## The share of La replaced by Sc at which La (fcc) attains a specified bulk modulus

This brief records a search for the share of La replaced by Sc that brings the bulk modulus of La (fcc) to 45.2 GPa, to within 1.0 GPa, using PBEsol as implemented in Quantum ESPRESSO. The runs were restricted to 0, 25, 50, 75 and 100 %, and no other settings can be evaluated.

The run at 0 % returns 26.9 GPa. An extreme setting was used for the first run, and the resulting value fell short of the target. The remaining settings all lie on one side of it. Of these, 50 % came next and gave 39.0 GPa. On a linear estimate from the last two runs, about 76 % is required. The run at 75 %, closest to this, gives 45.6 GPa. The value is sufficiently close to the target of 45.2 GPa, and the search is complete after three runs.

The table below lists all runs described above, in the order in which they were carried out.

<table>
<tr><th>share replaced (%)</th><th>bulk modulus (GPa)</th></tr>
<tr><td>0</td><td>26.9</td></tr>
<tr><td>50</td><td>39.0</td></tr>
<tr><td>75</td><td>45.6</td></tr>
</table>